## Which of the crystals that contain tantalum reaches the wanted mean nearest-neighbour distance?

Which of 9 crystals that contain tantalum has a mean nearest-neighbour distance of 2.02 Å, within 0.03 Å? We calculate the mean nearest-neighbour distance one candidate at a time with MACE-MPA-0 in MACE. The following table gives the mean atomic mass, known in advance, for each candidate.

| candidate | mean atomic mass (u) |
|---|---|
| TaW (Cmme) | 182.39 |
| TaGe2 (P6_222) | 108.74 |
| Ta2NbCo2Cu (I4/mmm) | 106.04 |
| SrTaNO2 (Ama2) | 62.91 |
| Ba2TaBiO6 (Fm-3m) | 76.06 |
| HfTiTa2O8 (C222) | 59.69 |
| TiTaN (Cmmm) | 80.94 |
| TaNbO5 (Pmm2) | 50.55 |
| Ta2NbCN2 (Pm) | 82.47 |

The choice of candidates follows earlier results for crystals that contain tantalum, in which those with a higher mean atomic mass mostly show a larger mean nearest-neighbour distance.

The first candidate is Ba2TaBiO6, and its mean nearest-neighbour distance comes out as 2.26 Å. Too high, so we pick TaNbO5, with a lower mean atomic mass of 50.55 u, and get 1.90 Å. A straight line through the last two results puts the target at a mean atomic mass of about 59.05 u. Of the crystals left, HfTiTa2O8 comes nearest, with 59.69 u. It gives 2.02 Å. This crystal meets the target of 2.02 Å, so the search ends after three runs.